### Finding the crystal among crystals of three elements with the wanted maximum zone-centre phonon frequency without LO shift

The task is to pick out, from 12 crystals of three elements, one with a maximum zone-centre phonon frequency without LO shift of 226 cm⁻¹ within 10 cm⁻¹. The candidates are calculated singly with PET-OMat-S in UPET 0.3.1.

The table gives the known mean atomic mass of each candidate.

| candidate | structure | mean atomic mass (u) |
|---|---|---|
| MnInGe | P4/nmm | 80.8 |
| Co2NiMo2 | I4/mmm | 73.7 |
| Ta2RuW | P4/mmm | 161.7 |
| TaInAs | C2 | 123.6 |
| Lu2BiSb | R-3m | 170.2 |
| NiAuSn | I4/mmm | 124.8 |
| Zr3HfN4 | C2/m | 63.5 |
| La2ZnAg | P4/mmm | 112.8 |
| BePbS2 | I4/mcm | 70.1 |
| Al2CoCu | Pmc2_1 | 44.1 |
| TiSnSe4 | Imma | 80.4 |
| AlGa2As3 | Cm | 65.2 |

For crystals of three elements, past results suggest that a lower maximum zone-centre phonon frequency without LO shift usually comes with a higher mean atomic mass. We pick candidates with that in mind.

We began with Ta2RuW, whose maximum zone-centre phonon frequency without LO shift comes out at 205 cm⁻¹. That is too low, so we moved to a crystal with a lower mean atomic mass: NiAuSn, at 124.8 u. It gives 189 cm⁻¹. For NiAuSn the result moved away from the target, which shows that the mean atomic mass alone does not settle it. The search continues. To bring the value up to the target, we chose a crystal with a lower mean atomic mass, namely La2ZnAg at 112.8 u. The result is 112 cm⁻¹. The result for La2ZnAg moved away from the target, against the rule of thumb, so the mean atomic mass is not all that matters. We carry on with the search. To bring the value up to the target, we chose a crystal with a lower mean atomic mass, namely TiSnSe4 at 80.4 u. The result is 265 cm⁻¹. A linear estimate from the last two results points to a mean atomic mass near 88.7 u. The nearest remaining candidate is MnInGe (80.8 u), which gives 228 cm⁻¹. This is the one we were looking for, found after five runs.